Locating the shear strain between [11-20] and [1-100] that yields a desired mean nearest-neighbour distance for CsCdBr3 (P6_3/mmc)

At which shear strain between [11-20] and [1-100] does the mean nearest-neighbour distance of CsCdBr3 (P6_3/mmc) reach 2.965 Å, within 0.001 Å? We answer this with PBEsol calculations in GPAW 26.7.0. Runs can be carried out only at 0, +1.8, +3.6 and +5.4 %, with no intermediate settings.

Starting from 0 %, the calculation gives 2.973 Å. The opening run at the edge of the range produced a value that is too high. With one side excluded, the search continues at +3.6 %, which yields 2.958 Å. Linear estimation from the two latest runs gives about +1.9 %. The nearest available setting is +1.8 %, which returns 2.966 Å. This value falls inside the tolerance, which concludes the search.